A target shear modulus among crystals of two elements

Which of 16 crystals of two elements has a shear modulus of 12.3 GPa, within 2.0 GPa? To find out, we calculate the shear modulus with PBE+D3(BJ) in GPAW 26.7.0 for one candidate after another.

The volume per atom of each candidate is known from earlier calculations and is listed below.

```
candidate,volume per atom (Å³)
InSb (zinc blende),34.64
AlSb (zinc blende),28.98
GaSb (zinc blende),28.75
InS (rock salt),22.01
ZrTe2 (CdI2 type),28.12
MoS2 (R3m),17.16
TiS3 (P2_1/m),17.75
CdTe (zinc blende),34.27
CdBr2 (R-3m),29.00
WS2 (R3m),17.35
AlAs (zinc blende),22.82
GaTe (P6_3/mmc),29.92
ZnSe (zinc blende),22.55
Bi2Se3 (R-3m),28.09
MgTe (zinc blende),32.85
RuSe2 (Pa-3),17.43
```

We rely on a trend seen in earlier results for crystals of two elements. Those with a larger volume per atom mostly have a lower shear modulus. We start with MoS2. Its shear modulus is 46.2 GPa. The result lies above the target, so the search moves to a larger volume per atom. ZrTe2, at 28.12 Å³, gives 26.2 GPa. Since the result exceeds the target, the next choice is GaTe, whose volume per atom of 29.92 Å³ is larger. It yields 17.4 GPa. A straight line through the two latest results meets the target at a volume per atom of about 30.96 Å³, so the next candidate is MgTe, at 32.85 Å³. It yields 11.5 GPa. So this is the crystal that was looked for, and no further candidates need to be checked.